The aim of this series of runs is to find the thickness of a film with (10-10) faces at which the electron affinity of AlN (wurtzite) reaches 3.36 eV, within 0.01 eV. Each run is an LDA calculation in VASP 6.6.1. The geometries come from an earlier relaxation with PBEsol and were kept as they were for the present calculations. The settings available for runs are 8.1, 10.8, 13.5 and 16.2 Å, and each run uses exactly one of them.

The first run, at 13.5 Å, gives 3.21 eV.

This is too low, and a single run does not show which way to move, so a second run is made at 8.1 Å, which gives 3.36 eV. The result falls within the tolerance around the target 3.36 eV, which ended the search after two runs.